Search among sheets that contain tin for a target effective electron mass

Sought: one of 13 sheets that contain tin with an effective electron mass of 0.69 mₑ, within 0.02 mₑ. Candidates are calculated one at a time with PBEsol in Quantum ESPRESSO. The minimum direct gap of each candidate, known from earlier calculations, is listed below.

```
candidate   minimum direct gap (eV)
ZnSn3O4                       2.727
Na2SnH6O6                     4.013
GeSnBi4Te8                    0.975
Sn4SeS7                       1.367
SnSe2                         1.092
ZrSn2Se3S3                    0.884
Na2SnH6Se6                    1.962
GeSnBi4S8                     0.866
MgSnP2S6                      2.277
GeSn2Se3S3                    1.057
GeSnBi4Se8                    0.873
Na2SnH6S6                     2.697
HfSn2Se3S3                    0.925
```

Among sheets that contain tin, those with a larger minimum direct gap have mostly had a larger effective electron mass in earlier results, and the search uses this.

For Sn4SeS7, the first candidate, the effective electron mass is 0.35 mₑ.

The value falls short of the target, so the next candidate has a larger minimum direct gap. Na2SnH6S6, at 2.697 eV, gives 1.00 mₑ.

Drawing a straight line through the two most recent results points to a minimum direct gap of roughly 2.063 eV. Among the candidates left, Na2SnH6Se6 lies closest, at 1.962 eV, and its calculation returned 0.60 mₑ.

Following a linear estimate, the target should lie at a minimum direct gap of about 2.127 eV. No remaining crystal is closer to this than MgSnP2S6, at 2.277 eV. Its result is 0.69 mₑ.

That is close enough to the target, and this crystal is the one looked for.